This section looks for the biaxial strain in the (001) plane at which the in-plane stress of In2AsP (P-4m2) comes to -2.14 GPa (to within 0.20 GPa). The calculations use PBEsol in VASP 6.6.1. Runs are possible at -2.4, -1.2, +1.2 and +2.4 % and at no other settings.

Starting at +1.2 %, we obtain 0.88 GPa. So far the result is too high. Given that more stretching needs more tensile stress, the setting on the side indicated is -1.2 %, and it yields -1.03 GPa. A straight line through the last two runs reaches the target at about -2.6 %. The nearest available setting is -2.4 %, which gives -2.12 GPa. The result falls within the tolerance, so no further runs are needed. In all, three runs were made.